The question here is which biaxial strain in the (100) plane gives W5Mo2 (Fmmm) a density of 16.093 g/cm³, within 0.010 g/cm³. It is answered by a series of SevenNet-0 calculations in SevenNet. Calculations are available only at the settings 0, +0.75, +1.5 and +2.25 %.

The search begins at 0 %, where the result is 16.286 g/cm³. At this stage the value was too high. It is known that stretching a crystal usually lowers its density. The search therefore turned to +0.75 %, and the result was 16.222 g/cm³. A straight line through the last two runs reaches the target at about +2.26 %. The nearest available setting is +2.25 %, which gives 16.091 g/cm³. The run at +2.25 % gives 16.091 g/cm³, which is close enough to 16.093 g/cm³. The search ends after three runs.